An elastic constant C44 of 64.41 GPa is wanted, within 4.00 GPa. The candidates are 12 crystals of space group P4/mmm. Each is calculated in turn, with PET-OMat-S in UPET. Values of volume per atom from earlier calculations are available for all candidates. They are shown here.

| candidate | volume per atom (Å³) |
|---|---|
| Ba2ScNbO6 | 14.52 |
| Nb3Co12W | 11.97 |
| InAg6Sn | 19.23 |
| Mn2Cr2C | 10.65 |
| In2Co | 19.77 |
| Fe2Ni2Pd5Si | 13.64 |
| K2LiFeH6 | 11.93 |
| NiAg2Au4Pt | 16.75 |
| NaLaPI | 30.44 |
| Fe6CoNi | 11.53 |
| Ba2TaRuO6 | 13.77 |
| NiRuGe2 | 13.55 |

Among crystals of space group P4/mmm, a larger volume per atom has mostly been found together with a lower elastic constant C44. The choice of candidates is guided by this.

1. A first calculation is made for In2Co. It gives 34.13 GPa.
2. The result is too low. A smaller volume per atom is therefore sought. NiAg2Au4Pt is chosen (16.75 Å³), and it gives 58.88 GPa.
3. From a straight line through the last two results, about 16.08 Å³ is expected for the volume per atom. Ba2ScNbO6 is nearest among those left, with 14.52 Å³. It gives 84.47 GPa.

Among the untried candidates, none has a volume per atom between 14.52 Å³ and 16.75 Å³. This interval is where the wanted crystal is expected, given the results so far and the search rule. The search is therefore ended without a hit. The closest value was 58.88 GPa, for NiAg2Au4Pt.